The question is at which pressure the minimum direct gap of SrCdF4 (R-3m) reaches 7.63 eV, within 0.02 eV. I answer it with PBE0@PBE calculations in GPAW. Before these calculations, all structures had been relaxed with PBEsol. My runs are limited to 0, 4, 8 and 12 GPa.

At 0 GPa the result is 7.49 eV. I began at one end of the available settings. The value was too low, so the only settings left to try were on one side, and I continued with 4 GPa. It gave 7.64 eV. This value is acceptable, and I stopped the search. An interpolation between the runs puts the exact value of 7.63 eV at about 3.73 GPa.